The strain along [001] under uniaxial stress at which WMo3S8 (Imm2) reaches a given mean nearest-neighbour distance

At what strain along [001] under uniaxial stress does the mean nearest-neighbour distance of WMo3S8 (Imm2) come to 2.3872 Å, within 0.0010 Å? This is answered by calculations with rev-vdW-DF2, carried out in VASP. The data set contains runs for -3, -2, -1 and 0 %, and for no other settings.

The first run, at 0 %, gives 2.4101 Å. The value so far is too high. Since stretching a crystal usually moves its atoms apart, the next run uses -1 %, which gives 2.4030 Å.

Drawing a straight line through the last two results puts the target near -3.2 %. The closest setting that can be used is -3 %, and it gives 2.3875 Å. That meets the target: at -3 %, the result is 2.3875 Å. The search took three runs.

All runs from this section appear in the table that follows, listed in the order they were made.

```
strain (%)  mean nearest-neighbour distance (Å)
0                                        2.4101
-1                                       2.4030
-3                                       2.3875
```